Protocol: finding a chosen density of states near the Fermi level within a set of films that contain vanadium

Out of 11 films that contain vanadium we seek one whose density of states near the Fermi level is 0.684 states/eV per atom to within 0.030 states/eV per atom, computing the density of states near the Fermi level for one candidate at a time with PBEsol in CP2K 2026.2. Earlier calculations give the mean nearest-neighbour distance for every candidate, as the following table shows.

```
candidate     crystal structure                     film  mean nearest-neighbour distance (Å)
V2NiB3(001)                   –   9 Å, Ni at the surface                               1.9403
V3Mn2(110)                    –  11 Å, Mn at the surface                               2.3406
TaVRu2(110)              P4/mmm                    8.3 Å                               2.5613
VB(001)                       –    9 Å, V at the surface                               1.9674
VRuO4(010)                 Cmmm                   13.1 Å                               1.8559
V2WB3(001)                    –    9 Å, W at the surface                               1.9938
VSn2(010)                  Fddd                    4.7 Å                               2.5763
TiTaV3(110)                   –   8 Å, Ti at the surface                               2.4889
TaV4(110)                     –    8 Å, V at the surface                               2.3940
NbVCO(11-20)                R3m                    9.1 Å                               2.0103
TaNbV3(110)                   –   8 Å, Nb at the surface                               2.5031
```

The choice of candidates is guided by a trend seen in earlier results for films that contain vanadium: where the mean nearest-neighbour distance is larger, the density of states near the Fermi level is mostly higher as well.

1. TaV4(110) is calculated first, and its density of states near the Fermi level is 1.429 states/eV per atom.
2. The result lies above the target, which points to a smaller mean nearest-neighbour distance. The next candidate is VRuO4(010), with 1.8559 Å, and it gives 0.674 states/eV per atom.

The result matches the target of 0.684 states/eV per atom within the tolerance, and this crystal is the one sought. The search ends after two runs.